Sought: a crystal among 15 crystals that contain magnesium with a volume per atom of 23.755 Å³, to within 0.700 Å³. Calculations use PET-OMat-S in UPET, one candidate after another. Each candidate comes with a known mean atomic mass:

| candidate | mean atomic mass (u) |
|---|---|
| Mg6Zn2GaN (P4/mmm) | 36.03 |
| MgSnAsP (I2_12_12_1) | 62.23 |
| Mg2NbAlO6 (R3) | 26.45 |
| MgZnPb2Te4 (Cm) | 126.81 |
| LaMgAg2 (Heusler) | 94.74 |
| MgZnFeNi (Pmm2) | 51.06 |
| MgTe (rock salt) | 75.95 |
| MgCN2 (I-42d) | 16.08 |
| MgGeAsP (I2_12_12_1) | 50.71 |
| Mg6SnAs (Amm2) | 42.43 |
| MgTiIn2S6 (R3) | 49.42 |
| MgSiAsP (I2_12_12_1) | 39.57 |
| MgMnO3 (R-3) | 25.45 |
| MgZn2Cd3O6 (P31m) | 49.02 |
| Mg3As2 (P-3m1) | 44.55 |

The choice rests on earlier results for crystals that contain magnesium, in which a higher mean atomic mass mostly comes with a larger volume per atom.

First up is MgZnFeNi, with a result of 13.551 Å³. That lies below the target. Choosing a higher mean atomic mass leads to LaMgAg2, at 94.74 u, which gives 23.913 Å³. This crystal meets the target within the tolerance, which ends the search.